## AlP (zinc blende): locating the share of P replaced by As that yields a chosen maximum zone-centre vibration frequency

This entry records a search for the share of P replaced by As at which AlP (zinc blende) has a maximum zone-centre vibration frequency of 431 cm⁻¹, to within 3 cm⁻¹. All runs use LAK in VASP 6.6.1. Only the settings 0, 25, 50, 75 and 100 % were available for the calculations.

At 100 %, the result was 393 cm⁻¹. Because the first run was made at the extreme setting and its result was too low, the search can proceed in one direction only. The run at 50 % followed and gave 421 cm⁻¹. According to a linear estimate based on the last two runs, the target lies at about 32 %. The nearest possible setting is 25 %, and it gave 432 cm⁻¹. This result falls within the accepted tolerance around the target of 431 cm⁻¹. No further setting was tested.